## Finding the right biaxial strain in the (10-10) plane for a chosen shear modulus in ScInN2 (R-3m)

At which biaxial strain in the (10-10) plane does the shear modulus of ScInN2 (R-3m) reach 95.7 GPa, to within 2.0 GPa? Calculations with PBEsol in Quantum ESPRESSO can answer that. Not every setting is open to calculation. Runs can be carried out at -2.4, -1.2, 0, +1.2 and +2.4 % only.

The first run, at -2.4 %, gives 124.8 GPa. With the first run at a limit of the range and its value too high, the remaining candidates all lie on one side. Trying -1.2 % next gives 117.7 GPa.

A straight line through the last two runs reaches the target at about +2.5 %. The nearest available setting is +2.4 %, which gives 94.7 GPa. That is within the tolerance, so the search ends after three runs.